# Screening crystals that contain tin for a given volume per atom

The task is to find, among 13 crystals that contain tin, a crystal with a volume per atom of 21.66 Å³, within 0.50 Å³. We calculate the volume per atom for one candidate after another, with PET-OMat-S in UPET 0.3.1.

Below, the candidates are listed with their mean atomic mass, which we know beforehand.

| candidate | mean atomic mass (u) |
|---|---|
| VSiSnC (P3m1) | 52 |
| Ti2Ni2SiSn (Pmn2_1) | 60 |
| SnO2 (P4_2/mnm) | 50 |
| Cd2SnTeSe2 (P3m1) | 105 |
| CuAuSn2 (P-3m1) | 124 |
| Au3Sn (Fm-3m) | 177 |
| Si5Sn3 (P3m1) | 62 |
| ZrSi5SnC5 (Cm) | 34 |
| SiGe3SnPb2C (Amm2) | 99 |
| Si2Ge3Sn (Cmc2_1) | 65 |
| Cs4Au7Sn2 (R-3m) | 165 |
| Si11Sn (P-4m2) | 36 |
| CaMg2Sn2S5 (I4/mmm) | 49 |

The choice is guided by what earlier results show for crystals that contain tin. Within this group, a higher mean atomic mass mostly comes with a larger volume per atom.

The first candidate is Si2Ge3Sn, and its volume per atom comes out as 24.22 Å³.

This is too high, so we turn to a crystal with a lower mean atomic mass: CaMg2Sn2S5, whose mean atomic mass is 49 u. It gives 22.22 Å³.

Since the value is too high, the next candidate should have a lower mean atomic mass. We take Si11Sn, with 36 u, which gives 21.49 Å³.

With this, the target of 21.66 Å³ is met, and the search among the crystals ends.